### Which of the scandium-doped crystals that contain oxygen meets the change in volume per atom requirement

Among 14 scandium-doped crystals that contain oxygen, we look for one whose change in volume per atom equals 2.0 % within 0.2 %. The unnamed code calculates the change in volume per atom at the PBEsol level for one candidate at a time.

The table below lists the distance to the site's neighbours of each candidate from earlier calculations.

| candidate | crystal structure | defect | mean distance to neighbours (Å) |
|---|---|---|---|
| LiLa2FeO6 | R-3 | Sc-doped, cell of 40 atoms | 2.45 |
| Sr2LaRuO6 | R-3 | Sc-doped, cell of 40 atoms | 2.12 |
| V3CrO8 | Cmmm | Sc-doped, cell of 24 atoms | 2.07 |
| CaHgSO | P6_3mc | Sc-doped, +1.6% biaxial strain in the (0001) plane, cell of 32 atoms | 2.03 |
| Sr3Ti2O7 | I4/mmm | Sc-doped, cell of 48 atoms | 2.04 |
| BaSr2Ti3O9 | P-3m1 | Sc-doped, cell of 30 atoms | 2.05 |
| Ba2LaNbO6 | C2/m | Sc-doped, cell of 40 atoms | 2.16 |
| ZrSO | P4/nmm | Sc-doped, cell of 24 atoms | 2.15 |
| Nb2O5 | C2/c | Sc-doped, cell of 28 atoms | 2.09 |
| NiO | R-3m | Sc-doped, cell of 28 atoms | 2.11 |
| CaMoO4 | I4_1/a | Sc-doped, cell of 48 atoms | 2.26 |
| ZrHfO4 | I-4m2 | Sc-doped, cell of 30 atoms | 2.10 |
| Sr3V2O8 | R-3m | Sc-doped, cell of 52 atoms | 2.19 |
| WO3 | P4/ncc | Sc-doped, cell of 32 atoms | 2.02 |

For scandium-doped crystals that contain oxygen, earlier results link a larger distance to the site's neighbours to a smaller change in volume per atom in most cases, and the search follows this trend.

1. The first candidate is Sc-doped Ba2LaNbO6, with a change in volume per atom of -2.5 %.
2. The value undershoots, so we select Sc-doped WO3, whose distance to the site's neighbours of 2.02 Å is smaller. This gives 4.9 %.
3. A straight line through the last two results puts the target at a distance to the site's neighbours of about 2.07 Å. The closest remaining candidate is Sc-doped V3CrO8, at 2.07 Å, and it gives 2.4 %.
4. From the last two results, a linear estimate gives a distance to the site's neighbours of about 2.08 Å. The closest candidate left is Sc-doped Nb2O5 (2.09 Å), which gives 2.1 %.

That value meets the target, which identifies this crystal and ends the search.